**The biaxial strain in the (0001) plane that gives SiC (wurtzite) a chosen in-plane stress**

Here, PBE calculations in SIESTA 5.4.2 locate the biaxial strain in the (0001) plane that gives SiC (wurtzite) an in-plane stress of 10.18 GPa to within 1.00 GPa. Runs are possible at -2, -1, +1 and +2 % only.

A first run at -2 % returns -12.56 GPa.

The current value is too low. It is known that more stretching needs more tensile stress. This points the search to +1 %, and the run there gives 5.58 GPa.

A straight line through the last two runs reaches the target at about +1.8 %. The nearest available setting is +2 %, and it gives 10.63 GPa.

This meets the target of 10.18 GPa within the tolerance, so no further run follows.